**Finding the biaxial strain in the (111) plane that gives K2NaAlF6 (Fm-3m) a target in-plane stress**

For K2NaAlF6 (Fm-3m), the biaxial strain in the (111) plane giving an in-plane stress of 0.86 GPa within 0.20 GPa is sought through r2SCAN calculations in the unnamed plane-wave code. Runs are available at -2, -1, +1 and +2 % and at no intermediate values.

The first run, at -2 %, gives -2.26 GPa.

At this stage the result is too low. It is known that more stretching needs more tensile stress. The search therefore moves to -1 %, which yields -1.09 GPa.

From a straight line through the two latest results, the target lies near +0.7 %. We use +1 %, the closest setting, and obtain 1.00 GPa.

Agreement with the target of 0.86 GPa is within the tolerance, which concludes the search after three runs.